This search seeks the share of Sb replaced by As at which the transverse speed of sound of BSb (zinc blende) equals 4.91 km/s within 0.06 km/s, computed with PBEsol in VASP. Calculations are available only at 0, 25, 50, 75 and 100 %.

A first calculation at 0 % yields 3.74 km/s. Since the first run used an end setting and fell short, the remaining candidates lie on one side only. The next run, at 50 %, gives 4.20 km/s. The step went the right way but not far enough, so 100 % follows. It gives 4.95 km/s. With this result within tolerance, the search for 4.91 km/s ends. An exact 4.91 km/s would follow at about 97.3 %, interpolated between runs.